Which of 12 crystals of space group C2 has a formation energy of -1.005 eV/atom, within 0.090 eV/atom? I calculate the formation energy with PBEsol in VASP, one candidate at a time. From earlier calculations, I already have the mean nearest-neighbour distance for every candidate:

| candidate | mean nearest-neighbour distance (Å) |
|---|---|
| Li3Cu5O4 | 1.82 |
| In6BiSbAs2P2 | 2.65 |
| LaYGe2O7 | 1.85 |
| In2Au2Se3O3 | 2.18 |
| Al2Ga4SbAs4P | 2.45 |
| CsRbRe2N4F4 | 2.00 |
| Li2Ga2TeSe3 | 2.47 |
| NbCrP8 | 2.23 |
| Ta4AsP3 | 2.52 |
| Si6GeSnO16 | 1.64 |
| Pb3P2O8 | 1.75 |
| La3YTe4O4 | 2.51 |

I chose candidates with this in mind: among crystals of space group C2, earlier results show that the formation energy is mostly higher where the mean nearest-neighbour distance is larger.

My first calculation is for Al2Ga4SbAs4P and gives -0.317 eV/atom. The result is too high. I move to a smaller mean nearest-neighbour distance and try NbCrP8 (2.23 Å), which gives -0.374 eV/atom. Since the value is above the target, I choose CsRbRe2N4F4, whose mean nearest-neighbour distance is smaller at 2.00 Å. Its result is -1.065 eV/atom. This crystal meets the target of -1.005 eV/atom, which ends the search.